The task is to identify which of 15 crystals of space group C2/c has a minimum direct gap of 3.48 eV, within 0.20 eV. The minimum direct gap is calculated for one candidate at a time with SCAN in VASP 6.6.1. Structural relaxation was carried out in advance with PBEsol, not with the method used for the values reported here.

Each candidate is listed below together with its known mean atomic mass.

```
candidate  mean atomic mass (u)
Y2ZrO5                       44
NaAlSi2O6                    20
KAlSe2                       56
NaInSi2O6                    29
SbSe2                        93
SbS2                         62
AlAuO3                       54
SbO2                         51
NaScSi2O6                    22
Sr2ScBiO6                    53
ScTaO4                       48
Zn2Te3O8                     49
PdSeO4                       42
ScAuO3                       58
Sr2ScTaO6                    50
```

For crystals of space group C2/c, earlier results indicate that the minimum direct gap is mostly smaller where the mean atomic mass is higher. This trend is used to select the next candidate.

1. A first calculation, for NaScSi2O6, gives 5.91 eV.
2. Since the result exceeds the target, the next candidate should have a higher mean atomic mass. This is ScTaO4 (48 u), which gives 4.29 eV.
3. From a straight line through the previous two results, the target should lie at a mean atomic mass of about 61 u. The nearest remaining crystal, SbS2 at 62 u, gives 0.75 eV.
4. A linear estimate from the last two results places the target near a mean atomic mass of 51 u. The closest remaining candidate is SbO2, at 51 u. Its result is 2.73 eV.
5. A straight line through the last two results puts the target at a mean atomic mass of about 47 u. Of the remaining candidates, Zn2Te3O8 comes nearest (49 u), and it gives 3.61 eV.

This crystal meets the target of 3.48 eV within the tolerance and is the one sought.